Among 8 crystals of the Cu3Au type, we look for a Fermi velocity of 14.854 ×10⁵ m/s, within 0.400 ×10⁵ m/s. Calculations with HSE06 in VASP 6.6.1 test the candidates one after another.

From earlier calculations, we already have the volume per atom for each candidate:

| candidate | volume per atom (Å³) |
|---|---|
| ZnAg3 | 16.94 |
| Ni3Sn | 12.50 |
| AlPd3 | 14.55 |
| TiAl3 | 15.46 |
| Ag3Hg | 18.64 |
| InAg3 | 18.66 |
| CdAg3 | 18.41 |
| AlPt3 | 14.60 |

For crystals of the Cu3Au type, earlier results help. When the volume per atom is larger, the Fermi velocity is mostly higher as well. The choice follows this trend.

First up: Ni3Sn, with a Fermi velocity of 3.501 ×10⁵ m/s. Below target, so the search turns to a larger volume per atom. ZnAg3 has 16.94 Å³ and gives 15.081 ×10⁵ m/s. Close enough. This is the crystal with a result near 14.854 ×10⁵ m/s, and no more candidates are needed.